We looked for the strain along [11-20] under uniaxial stress at which the volume per atom of MoP (WC type) comes to 14.56 Å³, give or take 0.01 Å³. All runs were done with PET-MAD-S 1.6 in UPET. Runs exist for -0.8, 0, +0.8 and +1.6 % and for no other settings.

We start at 0 %, which gives 14.42 Å³. The value so far is too low. Since stretching a crystal usually gives it more volume, the next setting to try is +0.8 %, which gives 14.49 Å³. A linear estimate from the last two runs points to about +1.60 %. We use +1.6 %, the closest setting available, and get 14.56 Å³. That counts as a match for the target, and the search ends here after three runs.